Which of 13 crystals that contain arsenic has a band gap of 1.5 eV, within 0.1 eV? We calculate the band gap for one candidate at a time with RPBE in GPAW 26.7.0. Before these calculations, all structures were relaxed with LDA. Below we list the mean atomic mass, which is already available for all candidates.

| candidate | mean atomic mass (u) |
|---|---|
| Al2In2SbAs3 (Pm) | 79 |
| K2SnAs2S6 (P-3) | 49 |
| K2SnBiAsS6 (P3) | 61 |
| Ga3B3Sb5As (Cm) | 77 |
| In7BAs2P6 (Pm) | 72 |
| HfTiOs2As2 (Amm2) | 126 |
| AlGa6InAs6P2 (Cm) | 67 |
| Zn2AsBr (P3m1) | 71 |
| TaWMoAs2P (Cm) | 107 |
| GaIn7As2P6 (Pm) | 76 |
| GaInAsN (R3m) | 68 |
| Al2In2As3N (Pm) | 65 |
| Al2In2As3P (Pm) | 67 |

Looking at earlier results for crystals that contain arsenic, a higher mean atomic mass usually comes with a smaller band gap. The search makes use of this.

Starting with Al2In2SbAs3, the calculation gives 0.6 eV.

The last result is too low, which points to a crystal with a lower mean atomic mass. For K2SnBiAsS6, with 61 u, we get 1.5 eV.

So this crystal is the one sought, found in two runs.